Setting the density of Al8Sb3As4N (P3m1) by pressure

This search finds the pressure that gives Al8Sb3As4N (P3m1) a density of 3.94 g/cm³, within 0.01 g/cm³. Each run is a PET-OMat-S calculation in UPET. No setting other than 0, 0.5, 1 and 1.5 GPa can be run.

Starting at 0 GPa, the value is 3.85 g/cm³. The current value is too low, and pressure raises the density. This points to 1 GPa as the next setting. It gives 3.91 g/cm³. Drawing a straight line through the last two points puts the target near 1.50 GPa. At 1.5 GPa, the nearest available setting, the value is 3.94 g/cm³. This matches the target within the tolerance. The search ends here, after three runs.